I searched 9 crystals that contain germanium for a minimum direct gap of 2.12 eV within 0.07 eV. The minimum direct gap of each candidate was computed individually with WC in GPAW 26.7.0. The crystal structures were relaxed beforehand with a different method, PBEsol.

Below, each candidate is listed with its mean atomic mass, which is already known.

```
candidate	mean atomic mass (u)
HfSiGePbO8 (Imm2)	51.2
Ge3TeSeS (P3m1)	76.1
GeSnO4 (Pmn2_1)	42.6
SiGeS4 (I-4)	38.2
SiGeSn2O8 (Cmm2)	38.8
Si3GeO8 (P3)	23.7
ZrGe2SnO6 (I4mm)	45.1
Si5GeC6 (Cm)	23.8
SiGe3O8 (C2/m)	31.2
```

Earlier results show a tendency among crystals that contain germanium: a higher mean atomic mass mostly goes with a smaller minimum direct gap. This served as a guide for the choice. A first calculation for HfSiGePbO8 gave 0.77 eV. To bring the value up, I chose SiGeS4, whose mean atomic mass is lower at 38.2 u. Its result was 2.53 eV. From the last two results, a linear estimate pointed to a mean atomic mass of about 41.2 u. Among the remaining candidates, GeSnO4 was closest, with 42.6 u, and its result was 0.96 eV. I estimated the required mean atomic mass at about 39.3 u with a straight line through the last two points. SiGeSn2O8, at 38.8 u, was the closest match left and gave 1.43 eV. The search ended without a match. From the results so far and the rule that guided the search, the wanted crystal should have a mean atomic mass between 38.2 u and 38.8 u, yet none of the untried candidates falls in that range. The closest result was that of SiGeS4, at 2.53 eV.